At which share of P replaced by As does the lattice parameter a of SiP2O7 (P2_1/c) come to 4.56 Å, within 0.01 Å? We answer this with MACE-MPA-0 calculations in MACE. Calculations are available only at 0, 25, 50, 75 and 100 %.

Starting at 50 %, we obtain 4.49 Å.

Since the result falls short of the target and the direction of change is not yet known, a second run follows at 100 %, yielding 4.62 Å.

Drawing a straight line through the last two results gives about 77 % for the target. At 75 %, the nearest setting available, the result is 4.56 Å.

The result meets the target of 4.56 Å within the tolerance, ending the search after three runs.